For GaCuSe2 (I-42d), which pressure brings the volume per atom to 21.34 Å³, give or take 0.09 Å³? We find out by running SevenNet-0 in SevenNet. In this set of calculations, runs are possible at 0, 2, 4 and 6 GPa and nowhere in between.

We start at 0 GPa and get 22.62 Å³. We are too high at the moment. Recall that pressure lowers the volume per atom. Following that, we try 2 GPa next, which gives 21.91 Å³. A linear estimate from the last two points puts the target near 3.6 GPa, so we run at 4 GPa, the closest setting, and get 21.32 Å³. That is within the tolerance, so the search ends here after three runs.